# Search for a target longitudinal speed of sound among crystals that contain cadmium

We looked for a longitudinal speed of sound of 3.3 km/s, within 0.1 km/s, among 10 crystals that contain cadmium. One candidate at a time was calculated with PET-OMat-S in UPET 0.3.1. Earlier calculations provide the volume per atom for every candidate. These values are given in the following table.

| candidate | volume per atom (Å³) |
|---|---|
| LiCdAgSiSe4 (I-4) | 25.46 |
| CdHgSeS (I-4m2) | 28.41 |
| CdHg5S6 (P31m) | 26.87 |
| Mg3CdTe2Se2 (Pmmm) | 24.58 |
| Zn2CdHgO4 (P3m1) | 14.86 |
| Be4CdTe5 (I-4m2) | 25.12 |
| ScCdSi (P-6m2) | 19.36 |
| Mg6CdTe4Se3 (R3m) | 31.42 |
| HgCdSe2 (P3m1) | 30.38 |
| MgCdSeS (P3m1) | 26.50 |

The search is guided by a trend seen in earlier results for crystals that contain cadmium. In these, a larger volume per atom is mostly accompanied by a lower longitudinal speed of sound.

The first calculation, for Zn2CdHgO4, gave 4.3 km/s. To lower the result, the next candidate needed a larger volume per atom. Mg3CdTe2Se2, with 24.58 Å³, gave 4.3 km/s. The value was too high. The next candidate, HgCdSe2, has a larger volume per atom of 30.38 Å³, and it gave 3.1 km/s. A linear estimate from the last two results places the target near a volume per atom of 29.41 Å³. The closest remaining candidate is CdHgSeS (28.41 Å³), which gave 3.3 km/s. The target was reached with CdHgSeS, at 3.3 km/s.